# Screening crystals that contain tellurium for a wanted value of effective hole mass

Problem: which of 11 crystals that contain tellurium has an effective hole mass of 0.906 mₑ, within 0.050 mₑ? I calculate the effective hole mass with rVV10 in VASP 6.6.1, one candidate at a time.

Here is the minimum direct gap of each candidate as known from earlier calculations.

```
candidate    structure  minimum direct gap (eV)
GeBiSbTe4         R-3m                    0.378
Mo4Te7Se          P3m1                    0.548
SrCaTeS            R3m                    2.186
MoTeSe          P6_3mc                    1.127
Mo4Te7Se            Pm                    0.784
SiBiTe3            R-3                    0.435
PTeS2               P1                    0.846
Mo2TeSeS2         P3m1                    1.073
WTeSe               Cm                    0.880
GeBi2Te4          R-3m                    0.492
Sc2GeSb2Te7       P3m1                    0.525
```

Among crystals that contain tellurium, a larger minimum direct gap has mostly gone with a larger effective hole mass in earlier results, and this guides my choice.

For GeBi2Te4, my first candidate, I obtain 0.108 mₑ.

Since that falls short, I pick Mo2TeSeS2, with the larger minimum direct gap of 1.073 eV. Its result is 0.914 mₑ.

This is the crystal I was looking for, found after two runs.